This search asks which biaxial strain in the (001) plane gives Mg2ZnCdSeS3 (Cm) an in-plane stress of -0.8 GPa, within 0.1 GPa. The calculations are done with r2SCAN in VASP. Runs can be done at -2.4, -1.2, +1.2 and +2.4 %, but not at any setting in between or beyond.

We start at +2.4 % and get 1.3 GPa. So far the value is too high. Since more stretching needs more tensile stress, the next setting to try is -1.2 %, which gives -0.7 GPa. That meets the target of -0.8 GPa. The search is complete after two runs.